Screening crystals that contain cadmium for a target maximum zone-centre phonon frequency without LO shift

This section searches 9 crystals that contain cadmium for one with a maximum zone-centre phonon frequency without LO shift of 195 cm⁻¹, within 8 cm⁻¹, calculating one candidate at a time with PW91 in VASP 6.6.1. The table below lists the volume per atom of each candidate, taken from earlier calculations.

| candidate | volume per atom (Å³) |
|---|---|
| Cd2AsCl (P3m1) | 30.8 |
| Li3Cd (Fm-3m) | 18.4 |
| Hf2CdAg (P4mm) | 20.9 |
| ZnCdSe2 (P-4m2) | 26.6 |
| HgCdTe2 (P-4m2) | 36.6 |
| MgCdTeS (P3m1) | 29.8 |
| CdHgS2 (P-4m2) | 26.6 |
| CdTe (zinc blende) | 36.3 |
| CdZnS2 (P-4m2) | 23.0 |

In earlier results for crystals that contain cadmium, those with a larger volume per atom were mostly the ones with a lower maximum zone-centre phonon frequency without LO shift. This is used to pick the next candidate.

First comes CdHgS2, whose maximum zone-centre phonon frequency without LO shift comes out as 264 cm⁻¹. This is too high, so a crystal with a larger volume per atom comes next: Cd2AsCl, whose volume per atom is 30.8 Å³. It gives 198 cm⁻¹. This is the crystal that was looked for, and the search ends here.